### Searching crystals of the WC type that contain copper for a chosen mean nearest-neighbour distance

There are 12 crystals of the WC type that contain copper to choose from. We want one whose mean nearest-neighbour distance is 2.766 Å, to within 0.010 Å. The mean nearest-neighbour distance is calculated for each candidate in turn, with Quantum ESPRESSO at the PBE level.

For all candidates, the mean atomic mass is known in advance:

```json
[
  {"candidate": "CuIr", "mean atomic mass (u)": 127.9},
  {"candidate": "NiCu", "mean atomic mass (u)": 61.1},
  {"candidate": "NbCu", "mean atomic mass (u)": 78.2},
  {"candidate": "TaCu", "mean atomic mass (u)": 122.2},
  {"candidate": "InCu", "mean atomic mass (u)": 89.2},
  {"candidate": "CuRu", "mean atomic mass (u)": 82.3},
  {"candidate": "TiCu", "mean atomic mass (u)": 55.7},
  {"candidate": "CoCu", "mean atomic mass (u)": 61.2},
  {"candidate": "HfCu", "mean atomic mass (u)": 121.0},
  {"candidate": "AlCu", "mean atomic mass (u)": 45.3},
  {"candidate": "CuRh", "mean atomic mass (u)": 83.2},
  {"candidate": "CuPt", "mean atomic mass (u)": 129.3}
]
```

Among crystals of the WC type that contain copper, a higher mean atomic mass mostly goes with a larger mean nearest-neighbour distance. This comes from earlier results. It helps us pick the next candidate. Candidate 1 is TaCu. It gives 2.791 Å. The result is above the target. The next candidate should have a lower mean atomic mass. We take HfCu, whose mean atomic mass is 121.0 u, and get 2.809 Å. HfCu went the wrong way. The mean atomic mass alone does not decide the outcome. Since the value is too high, we look for a lower mean atomic mass. InCu has 89.2 u. It gives 2.775 Å. This crystal matches the target within the tolerance. The search is done.